A minimum direct gap of 1.009 eV, within 0.050 eV, is the target of this search among 11 crystals that contain indium. For each candidate, the minimum direct gap is obtained from a separate r2SCAN calculation in VASP. The crystal structures used here had been relaxed beforehand with PBE.

Before the search, the mean atomic mass of each candidate is already available, as shown in the following table.

| candidate | structure | mean atomic mass (u) |
|---|---|---|
| Y3InN4 | C2/m | 55 |
| InGaZnO4 | R3m | 45 |
| GaInN2 | I-42d | 53 |
| In2O3 | P-3m1 | 56 |
| InCu7O4 | P2/m | 52 |
| GaIn2AsP2 | P3m1 | 73 |
| ScAlInN3 | P3m1 | 38 |
| KInSO | Pmm2 | 50 |
| ScGaInN3 | I4mm | 45 |
| CsTi2InO6 | P4/mmm | 44 |
| AlIn5N6 | P3m1 | 57 |

The choice of candidates is guided by earlier results for crystals that contain indium, in which a higher mean atomic mass mostly goes with a smaller minimum direct gap.

For AlIn5N6, the first candidate, the calculated minimum direct gap is 0.304 eV. The last result falls short of the target. A candidate with a lower mean atomic mass is therefore calculated: ScGaInN3 (45 u), which yields 1.016 eV. The search ends here, since this crystal reaches the target of 1.009 eV within the tolerance after two runs.